### Searching among calcium-doped crystals for a prescribed change in volume per atom

Among 12 calcium-doped crystals, a crystal with a change in volume per atom of 1.584 % within 0.100 % is sought. The candidates are calculated one after another with PBEsol in Quantum ESPRESSO 7.5. For each candidate, the distance to the site's neighbours obtained in earlier calculations is given in the table below.

| candidate | crystal structure | defect | mean distance to neighbours (Å) |
|---|---|---|---|
| Sr2ZrTiO6 | I4/m | Ca-doped, cell of 30 atoms | 2.8007 |
| Sr4As2O | I4/mmm | Ca-doped, cell of 35 atoms | 2.6982 |
| Sc3In2N5 | C2/m | Ca-doped, cell of 30 atoms | 2.3651 |
| Sc2CdS4 | spinel | Ca-doped, cell of 28 atoms | 2.6124 |
| YB6 | Pm-3m | Ca-doped, cell of 28 atoms | 3.0023 |
| YAlO3 | Imma | Ca-doped, cell of 40 atoms | 2.3768 |
| LaP | rock salt | Ca-doped, cell of 32 atoms | 3.0045 |
| BaH2 | Pnma | Ca-doped, cell of 24 atoms | 2.5970 |
| Cu3Ag2Se4 | P-43m | Ca-doped, cell of 36 atoms | 2.5640 |
| Sr2ZrHfO6 | I4/m | Ca-doped, cell of 30 atoms | 2.6669 |
| BaNaSrClO6 | F-43m | Ca-doped, cell of 40 atoms | 2.2380 |
| LiNbO2 | P6_3/mmc | Ca-doped, cell of 32 atoms | 2.2159 |

Earlier results for calcium-doped crystals show that those with a larger distance to the site's neighbours mostly have a smaller change in volume per atom. This trend was used to guide the choice of candidates. Calculation of Ca-doped YAlO3 as the first candidate yields 0.042 %. The value is too low, and Ca-doped LiNbO2, having a smaller distance to the site's neighbours of 2.2159 Å, is therefore examined. It gives 3.602 %. A straight-line estimate through the latest two results gives a distance to the site's neighbours of about 2.3071 Å. Of the candidates not yet calculated, Ca-doped Sc3In2N5 lies nearest, at 2.3651 Å, and yields 1.542 %. The target of 1.584 % is reached within the tolerance, and the search was completed after three runs with this crystal.